# Setting the density of BaF2 (fluorite) by variation of biaxial strain in the (110) plane

This entry records a search for the biaxial strain in the (110) plane at which BaF2 (fluorite) has a density of 4.75 g/cm³, to within 0.01 g/cm³. All runs use PBE in VASP. Only the settings -3, -2, -1 and 0 % were available for the calculations.

The series began at 0 %, with a result of 4.70 g/cm³. Given that stretching a crystal usually lowers its density, a value that is too low indicates on which side the next setting should lie. Accordingly, -2 % was chosen and gave 4.80 g/cm³. A linear estimate from the last two results places the target near -1.0 %. The run at -1 %, the closest setting available, gave 4.75 g/cm³. This result falls within the accepted tolerance around the target of 4.75 g/cm³. No further setting was tested.

A complete record of the runs, arranged in the order in which they were performed, is given below.

```
strain (%),density (g/cm³)
0,4.70
-2,4.80
-1,4.75
```